**Selecting among crystals of space group Pmm2 that contain selenium by band gap**

Which of 9 crystals of space group Pmm2 that contain selenium reaches a band gap of 1.908 eV, to within 0.060 eV? Candidates are calculated in turn with PBE0@PBE in GPAW 26.7.0. Before these calculations, the geometries were relaxed with PBEsol.

Each candidate comes with a known mean atomic mass, listed here.

```
candidate,mean atomic mass (u)
MgCdSeS,61.94
Zn4TeSe2S,72.39
Mg4TeSe2S,51.85
ZrHfSeO3,66.11
Mg2Cd4Te5Se,101.27
Zn6Te2SeS3,68.55
Mg4Te2SeS,57.93
ZrHf3Se8,104.87
Be2Cd4Te5Se,98.72
```

Earlier results for crystals of space group Pmm2 that contain selenium show that those with a higher mean atomic mass mostly have a smaller band gap, and this guides the choice of candidates. First, Zn4TeSe2S is calculated, giving a band gap of 2.783 eV. The value is too high, which points to a higher mean atomic mass. The next candidate, Mg2Cd4Te5Se at 101.27 u, gives 2.586 eV. With the result above the target, the search moves to a higher mean atomic mass and takes ZrHf3Se8 (104.87 u), which gives 1.696 eV. After three runs, the search stops short of its aim. The accumulated results and the guiding rule place the mean atomic mass of the wanted crystal between 101.27 u and 104.87 u. None of the remaining candidates lies in that interval, and the nearest value obtained was 1.696 eV, for ZrHf3Se8.